# Finding the strain along [100] under uniaxial stress at which VNiPt (Imm2) reaches a target transverse strain

For VNiPt (Imm2), the strain along [100] under uniaxial stress giving a transverse strain of 0.617 % within 0.060 % is located with PBE calculations in CP2K. Runs exist for -2, -1, +1 and +2 % and for no other setting.

A first run at -1 % gives 0.294 %. -2 % is chosen next because the value is too low and a crystal that is stretched in one direction usually shrinks across it. It gives 0.577 %. This meets the target within tolerance, which ends the search.